Which of 16 crystals that contain hafnium has a maximum zone-centre phonon frequency without LO shift of 821.84 cm⁻¹, within 20.00 cm⁻¹? Candidates are calculated one by one with MACE-MPA-0+D3(BJ) in MACE. Mean atomic mass is already known for all candidates:

```
candidate,structure,mean atomic mass (u)
ZrHfTi2Se8,Pmm2,83
HfZnO3,R3c,58
HfSnPb2O6,Amm2,81
Hf3Se2S4,Cm,91
Hf2Zn2GeO8,C2/m,53
Hf2SiGeO8,R3m,49
HfAl2PbO6,R32,54
MgHf2ZnO6,R3,54
Sr2HfGeO6,Fm-3m,52
HfTiPb2O6,P4mm,74
NaLaHf2O6,P4/mmm,61
Sr2HfPbO6,P4/m,66
HfGeO4,P2_12_12,53
LiHf2BiO6,C2/m,67
Hf2TiSnO8,I-42m,54
BaHf2PbO6,Amm2,80
```

For crystals that contain hafnium, a higher mean atomic mass has mostly gone with a lower maximum zone-centre phonon frequency without LO shift in earlier results. That trend steers the selection. Run 1, Sr2HfPbO6: 697.11 cm⁻¹. This lies below the target. A crystal with a lower mean atomic mass is tried next: HfZnO3, at 58 u. The result is 746.59 cm⁻¹. The result is below target, so Sr2HfGeO6, with a lower mean atomic mass of 52 u, is next. It gives 803.99 cm⁻¹. This crystal is the one the search was looking for.